This section searches for the thickness of a film with (0001) faces at which Al2O3 (R-3c) has a band gap of 6.579 eV, within 0.007 eV. The runs use HSE06@PBE in GPAW. These calculations start from structures that had already been relaxed with PBEsol. At present, the runs are limited to 4.3, 8.7, 13 and 17.4 Å.

The first run, at 4.3 Å, gives 5.048 eV.

A first run at the edge of the range gave a value that was too low. Because settings remain on one side only, 13 Å is tried next. It gives 6.576 eV.

Since this lies within the tolerance of the target, no further runs are needed.